# The density across crystals that contain tellurium and the search for a target value

Using PBE in the unnamed plane-wave code, we calculate the density of 10 crystals that contain tellurium one by one until one reaches 3.364 g/cm³ within 0.200 g/cm³. Each candidate comes with a known mean atomic mass, listed below.

```
candidate          mean atomic mass (u)
MgTe4 (R-3m)                        107
TiTe (P6/mmm)                        88
Be7Te (P-6)                          24
AsTe2 (CdI2 type)                   110
ZnRu2Te4 (I-4)                      111
TeF (zinc blende)                    73
Nb3MoTe8 (P-6m2)                    116
WTe2 (Fm-3m)                        146
TiMoTe3 (P4/mmm)                    105
Bi2Te3 (C2/m)                       160
```

Earlier results for crystals that contain tellurium show that those with a higher mean atomic mass mostly have a higher density. This guides the choice of candidates.

We begin with TiMoTe3, which gives 6.060 g/cm³.

The result exceeds the target. We therefore pick TeF, whose mean atomic mass is lower at 73 u, and obtain 4.942 g/cm³.

A linear estimate from the last two results suggests a mean atomic mass of about 28 u. Among those left, Be7Te is closest with 24 u. Its result is 3.102 g/cm³.

After three runs, the search ends without a match. The results so far and the search rule place the mean atomic mass of the wanted crystal between 24 u and 73 u, yet none of the untried candidates falls in that range. The closest result belongs to Be7Te, at 3.102 g/cm³.